The goal is an ionisation energy of 7.87 eV, within 0.08 eV, for NbAlO4 (Pnc2). The setting to adjust is the thickness of a film with (010) faces, and each run uses r2SCAN in the unnamed plane-wave code. The crystal structures were relaxed beforehand with PBEsol, a different method from the one used for these values. Keep in mind that calculations are possible at 4.6, 6.9, 9.2 and 11.5 Å only.

The search begins at 11.5 Å, which gives 7.59 eV. Since the starting setting was an extreme one and its result came out too low, the search can only move in one direction. Trying 6.9 Å gives 7.88 eV. The target of 7.87 eV is now met within the tolerance, and the search is complete.